### The biaxial strain in the (0001) plane at which Si7SnC8 (R3m) reaches a target in-plane stress

Which biaxial strain in the (0001) plane gives Si7SnC8 (R3m) an in-plane stress of -5.79 GPa, within 0.50 GPa? We address this with PET-OMat-S+D3(BJ) calculations in UPET. Calculations are available only at -1, -0.5, +0.5 and +1 %.

We start at +1 %. This gives 4.91 GPa.

The result to date is too high. The next step follows from the fact that more stretching needs more tensile stress. Setting -0.5 % gives -2.74 GPa.

A linear estimate from the last two runs points to about -1.10 %. We run the closest available setting, -1 %. This yields -5.50 GPa.

The search is complete after three runs, as this result lies within the tolerance.